### Data on Si3C (P3m1): volume per atom versus pressure

At which pressure does the volume per atom of Si3C (P3m1) come to 14.24 Å³, within 0.04 Å³? The question was answered with PBEsol calculations carried out in VASP 6.6.1. Runs are available at 0, 1.5, 3, 4.5 and 6 GPa and at no other settings, which means the setting in question can only be one of these.

Starting at 0 GPa, the calculation gives 14.54 Å³. It is known that pressure lowers the volume per atom. With the current value too high, this pointed the search toward 3 GPa, and the run there gave 14.06 Å³. A straight line through the last two runs reaches the target at about 1.9 GPa, so the nearest available setting, 1.5 GPa, is taken next and gives 14.26 Å³. Since the value is within the tolerance, the search ends at this run, having used three runs in total.